**Which of the crystals of space group Amm2 has the wanted quasiparticle mass enhancement?**

Our aim was to find a candidate among 14 crystals of space group Amm2 with a quasiparticle mass enhancement within 0.009 of 1.374. The calculations were done one crystal at a time in w2dynamics with PBEsol+DMFT. All crystal structures come from an earlier relaxation with r2SCAN. DMFT describes the paramagnet at 600 K. Here are the maximum lasting d-shell moments of all the candidates, as found in earlier calculations.

```
candidate    max. lasting moment of a d shell (μB)
NiCu2Sn                                       0.07
Hf2TiTaN2                                     0.07
Cu3SbS4                                       0.01
ZrTiW2N2                                      0.10
Ti2Pd3MoGe3                                   0.30
NbW2CN2                                       0.03
V3CN2                                         0.10
ZrHfTiAlN                                     0.10
TiTa2N3                                       0.16
WMoSiGe3                                      0.04
Ti2Pd3WGe3                                    0.29
TiTaAl4                                       0.10
VWBC                                          0.15
V3Rh5                                         0.53
```

Earlier results for crystals of space group Amm2 show that those with a larger maximum lasting d-shell moment mostly have a larger quasiparticle mass enhancement. We used this to guide which candidate to try. For WMoSiGe3, our first candidate, we get a quasiparticle mass enhancement of 1.036. This is too low, so next we tried a crystal with a larger maximum lasting d-shell moment: V3Rh5, whose maximum lasting d-shell moment is 0.53 μB. It gives 1.380. Since this is within the tolerance of the target, we can stop here.